Memo: which of the crystals that contain selenium meets the wanted Fermi velocity

This memo covers a search through 10 crystals that contain selenium for a Fermi velocity of 3.74 ×10⁵ m/s, with a tolerance of 0.20 ×10⁵ m/s. I run WC calculations in SIESTA 5.4.2 on one candidate at a time.

The mean atomic mass is already known for every candidate and is listed below.

```json
[
  {"candidate": "CdSe", "structure": "rock salt", "mean atomic mass (u)": 95.69},
  {"candidate": "Hg2SeS", "structure": "R-3m", "mean atomic mass (u)": 128.05},
  {"candidate": "CsGaSeO", "structure": "Pmm2", "mean atomic mass (u)": 74.40},
  {"candidate": "Zn2TeSe", "structure": "P4/mmm", "mean atomic mass (u)": 84.33},
  {"candidate": "Zn2SeS", "structure": "R-3m", "mean atomic mass (u)": 60.45},
  {"candidate": "HgAsSe2", "structure": "R-3m", "mean atomic mass (u)": 108.36},
  {"candidate": "NiSe", "structure": "NiAs type", "mean atomic mass (u)": 68.83},
  {"candidate": "ZnSe", "structure": "rock salt", "mean atomic mass (u)": 72.18},
  {"candidate": "ScSe", "structure": "rock salt", "mean atomic mass (u)": 61.96},
  {"candidate": "InSe", "structure": "rock salt", "mean atomic mass (u)": 96.90}
]
```

Earlier results for crystals that contain selenium show that those with a higher mean atomic mass mostly have a higher Fermi velocity. I used this to guide the choice.

The first candidate is Zn2TeSe, with a Fermi velocity of 4.90 ×10⁵ m/s. That is too high, so the next candidate should have a lower mean atomic mass. I chose ZnSe, whose mean atomic mass is 72.18 u. It gives 4.44 ×10⁵ m/s. Since the result is above the target, I picked a crystal with a lower mean atomic mass: ScSe, at 61.96 u. It gives 6.53 ×10⁵ m/s. The rule of thumb fails for ScSe, whose result is further from the target. I note that mean atomic mass is not decisive and go on. Since the result is above the target, I picked a crystal with a lower mean atomic mass: Zn2SeS, at 60.45 u. It gives 3.80 ×10⁵ m/s. This crystal meets the criterion, so I stopped after four runs.